I go through 8 crystals that contain copper one by one, calculating the density with LDA in VASP, until one is within 0.20 g/cm³ of 7.09 g/cm³.

The candidates with their known mean atomic mass:

| candidate | structure | mean atomic mass (u) |
|---|---|---|
| AlCu2Sn | P-6m2 | 68 |
| CuPdSeO | R3m | 66 |
| AlCuPbAs2 | Pmmm | 90 |
| NbCu | CsCl type | 78 |
| CuPt | P3m1 | 129 |
| CuAgAuSn | F-43m | 122 |
| Ni4CuAuSn2 | R-3m | 92 |
| Mg2Zn4CdCuO8 | Pm | 38 |

In earlier results for crystals that contain copper, mean atomic masses and densities mostly rise together, a higher mean atomic mass with a higher density. That guides which candidate I try. I start with Ni4CuAuSn2: 11.54 g/cm³. Too high, so next a crystal with a lower mean atomic mass: AlCu2Sn, at 68 u. It gives 7.02 g/cm³. This is the crystal sought. Search finished after two runs.